To find an effective hole mass of 1.0 mₑ within 0.1 mₑ among 11 crystals that contain sulfur, the candidates are calculated one by one with MS2 in GPAW.

Earlier calculations give the band gap of each candidate, listed in the following table.

```
candidate  structure  band gap (eV)
CsLi3S2        P-3m1          3.113
Cs2AlGaS4         C2          3.769
MgIn2S4       spinel          2.259
Cd4TeSeS2         Cm          0.782
CaTiSO2       P4/mmm          1.228
Li2YScS4        C2/m          2.104
Li2ScBiS4       C2/m          1.841
TiPbSO2       P4/mmm          0.325
Ga2CS            R3m          1.087
In2CdS4       spinel          1.730
BeCdSeS          R3m          2.312
```

For crystals that contain sulfur, earlier results indicate that the band gap and the effective hole mass mostly rise together: a larger band gap tends to accompany a larger effective hole mass. The choice of candidates follows this.

1. The calculation for CsLi3S2, taken first, yields 2.7 mₑ.
2. Too high a value calls for a smaller band gap, so Ga2CS (1.087 eV) follows. It gives 0.3 mₑ.
3. A straight line through the last two results places the target at a band gap of about 1.678 eV. Of the remaining candidates, In2CdS4 comes closest with 1.730 eV, and it gives 1.0 mₑ.

With this result the search for a crystal matching 1.0 mₑ is complete.